For AlAsO4 (P3_121), which strain along [0001] under uniaxial stress gives a transverse strain of 0.190 % within 0.040 %? Calculations with PET-OMat-S in UPET answer this. The run grid is fixed at -1.6, -0.8, +0.8 and +1.6 %. Points between these settings cannot be run.

We begin at +0.8 % and get −0.205 %. The value so far is too low. Since a crystal that is stretched in one direction usually shrinks across it, the next setting is −0.8 %. It gives 0.194 %.

This falls within the tolerance, and the search is done. Interpolated estimate for exactly 0.190 %: about −0.784 %.